At what biaxial strain in the (001) plane does the in-plane stress of TaNO (C2/m) reach −8.168 GPa, within 0.800 GPa? We answer this with PET-OMAD-S calculations in UPET. Runs are limited to -1.6, -0.8, +0.8 and +1.6 %, and no intermediate settings are available.

A first calculation is made at −0.8 % and gives −3.903 GPa. So far the value is too high. It is known that more stretching needs more tensile stress. The search therefore moves to −1.6 %, which gives −7.904 GPa. This lies within the tolerance, and the search is complete after two runs in total.